This section describes a search among 11 crystals of space group I4/mmm for a density of 4.4 g/cm³, with a tolerance of 0.2 g/cm³. Calculations are performed with PBEsol in GPAW 26.7.0, one candidate at a time. For all candidates, the mean atomic mass is available in advance, as listed below.

```
candidate       mean atomic mass (u)
Al2CoIr                        76.28
KCo2Se2                        62.98
Zr2Cu                          82.00
Ba2NiI2Cl4                     80.99
Cs2CuF4                        57.91
Te5Se3                        109.36
BaMn2Sb2                       98.15
Cs2CaF4                        54.56
LaNi2P2                        63.65
Cs4NaLiSb2Cl12                 61.52
LaCd4                         117.71
```

For crystals of space group I4/mmm, it is known from earlier results that a higher mean atomic mass is mostly accompanied by a higher density. This trend is used to select the next candidate.

The calculation of Al2CoIr is carried out first and gives 10.1 g/cm³.

A lower mean atomic mass is sought in the next candidate because the last result lies above the target. This leads to Cs2CaF4, with 54.56 u, which gives 4.3 g/cm³.

The target is thereby met within the tolerance, and this crystal is taken as the one looked for.